Using VASP with PBE, a series of runs for ScCuSi (P-62m) was made to locate the share of Cu replaced by Au that gives a volume per atom of 16.942 Å³ to within 0.100 Å³. At 0, 33.3, 66.7 and 100 %, and at no other setting, runs could be performed.

Starting at 33.3 %, the calculation yields 16.314 Å³. To see which way to move from a value that is too low, the setting is changed to 100 %, where the result is 17.617 Å³. A linear estimate from the last two points puts the target near 65 %, so the next run is at 66.7 %, the closest available setting. It yields 16.953 Å³. Since this is within the tolerance, no further runs are needed, and the search is complete after three runs.

For reference, the runs discussed above are summarized below in chronological order.

| share replaced (%) | volume per atom (Å³) |
|---|---|
| 33.3 | 16.314 |
| 100 | 17.617 |
| 66.7 | 16.953 |